The target is a minimum direct gap of 1.007 eV for Sc2InN3 (C2/m), within 0.007 eV, and the setting to be found is the biaxial strain in the (001) plane. All runs use LDA in Quantum ESPRESSO 7.5. Runs are possible at -0.8, 0, +0.8 and +1.6 % and at no other setting.

We start at 0 %, which gives 0.961 eV. This is too low, and one run alone does not show which way to go, so a second run is made at +0.8 %. It gives 1.010 eV. That result is close enough to 1.007 eV, and the search stops.